Here the task is to find, among 12 crystals of space group Pm-3m that contain oxygen, a crystal whose effective electron mass is 0.402 mₑ, with a tolerance of 0.010 mₑ. Each candidate is calculated separately with r2SCAN, running VASP. For each candidate the band gap is already available from earlier calculations. I list them here.

| candidate | band gap (eV) |
|---|---|
| Ca3ZnO4 | 1.67 |
| Mg3CdO4 | 1.83 |
| Mg4SeO3 | 4.06 |
| Na3AuO | 1.36 |
| Mg3ZnO4 | 3.04 |
| Hf3SnO8 | 1.16 |
| Rb3BrO | 0.79 |
| Li3BrO | 5.16 |
| Li8TeO3 | 2.27 |
| Na3AgO | 0.60 |
| ZrHf3O8 | 3.97 |
| Li8Te3O | 1.96 |

Among crystals of space group Pm-3m that contain oxygen, a larger band gap has mostly gone with a larger effective electron mass in earlier results, so I let that steer the search.

Starting with Li8TeO3, I get 0.557 mₑ.

The result is too high. The next candidate should have a smaller band gap, so I take Hf3SnO8, with 1.16 eV, and obtain 0.323 mₑ.

A straight line through the last two results puts the target at a band gap of about 1.53 eV. Of the crystals left, Ca3ZnO4 comes nearest, at 1.67 eV, and it gives 0.235 mₑ.

Contrary to what the rule of thumb suggests, Ca3ZnO4 is further from the target than before. The band gap alone does not settle the matter, so I go on. Since the value lies below the target, I choose a crystal with a larger band gap. This is Li8Te3O (1.96 eV), which gives 0.404 mₑ.

That meets the target 0.402 mₑ within the tolerance, so the search ends with this crystal.